The question addressed here is which of 11 crystals of space group P-3m1 has a density of 7.0 g/cm³, within 0.1 g/cm³. The density is calculated with PBE+D3(BJ) in VASP for one candidate at a time.

Already known for each candidate is the mean atomic mass, which the following table lists.

| candidate | mean atomic mass (u) |
|---|---|
| Sb2Se3 | 96.1 |
| In4PbTe7 | 130.0 |
| TaSn2S6 | 67.9 |
| TaSnS4 | 71.3 |
| TaSn2Se6 | 99.1 |
| V2SeS3 | 46.2 |
| ZrVO4 | 34.4 |
| TiPtSe4 | 93.1 |
| LiRu3S6 | 50.3 |
| TaSn2Te6 | 131.6 |
| TiTeSe | 84.8 |

Among crystals of space group P-3m1, a higher mean atomic mass has mostly gone together with a higher density in earlier results, which provides a guide for the search.

Starting with Sb2Se3, the calculation gives a density of 5.9 g/cm³. With the value too low, the next choice is In4PbTe7, which has a higher mean atomic mass of 130.0 u and gives 7.0 g/cm³. This is accordingly the crystal that the search set out to find.